This workflow searches 13 titanium vacancies for one whose defect formation energy equals 5.432 eV to within 0.300 eV, calculating candidates one after another with PBE in GPAW 26.7.0. Each candidate's outward shift of the neighbours has been calculated before, and the table below summarizes these results.

```
candidate   crystal structure                                      defect  mean outward shift of neighbours (Å)
TiTaSi4                P2_1/m                Ti vacancy, cell of 23 atoms                                -0.096
TiZnGa2                P4/mmm                Ti vacancy, cell of 31 atoms                                -0.064
TiTaRe2               Heusler                Ti vacancy, cell of 31 atoms                                -0.004
TiPtGe           half-Heusler                Ti vacancy, cell of 23 atoms                                 0.004
Hf2Ti3NbC6               C2/m  Ti vacancy (site 2 of 2), cell of 23 atoms                                 0.055
TiSiC2                    R3m                Ti vacancy, cell of 27 atoms                                 0.071
ZrTiSi4                  Amm2                Ti vacancy, cell of 29 atoms                                -0.093
Ti5Ge3               P6_3/mcm  Ti vacancy (8-fold site), cell of 31 atoms                                -0.065
Ti7NiSi8                   Cm  Ti vacancy (site 4 of 5), cell of 31 atoms                                -0.136
Ti4InSbC2               P-6m2  Ti vacancy (site 2 of 2), cell of 31 atoms                                 0.090
TiTaNbC3                 P3m1                Ti vacancy, cell of 23 atoms                                 0.056
HfTiO4                 P2_1/m                Ti vacancy, cell of 23 atoms                                -0.048
Ti2SnC               P6_3/mmc                Ti vacancy, cell of 31 atoms                                 0.090
```

For titanium vacancies, a larger outward shift of the neighbours has mostly been found together with a higher defect formation energy in earlier results. The search uses this to decide which candidate to calculate next.

Starting the search, the Ti vacancy in Hf2Ti3NbC6 is calculated first and gives 8.473 eV.

This is too high, so the next candidate should have a smaller outward shift of the neighbours. The choice is the Ti vacancy in TiTaRe2, whose outward shift of the neighbours is -0.004 Å, and it gives 5.635 eV.

This crystal satisfies the target within the tolerance, which ends the search after two runs.